# Finding the number of layers at which GaInSe2 (C2/m) reaches a target band gap

Target: a band gap of 0.903 eV for GaInSe2 (C2/m), with a tolerance of 0.020 eV. We vary the number of layers and calculate each case with PBE+D3(BJ) in VASP 6.6.1. The available runs are at 1, 2, 3 and 4 layers only.

We start at 3 layers and get 0.952 eV.

This is above the target, and one run is not enough to know which way to move. At 2 layers the result is 1.089 eV.

The result moved away from the target, so the next run is at 4 layers, the other way: 0.890 eV.

The result matches 0.903 eV within the tolerance, which ends the search after three runs.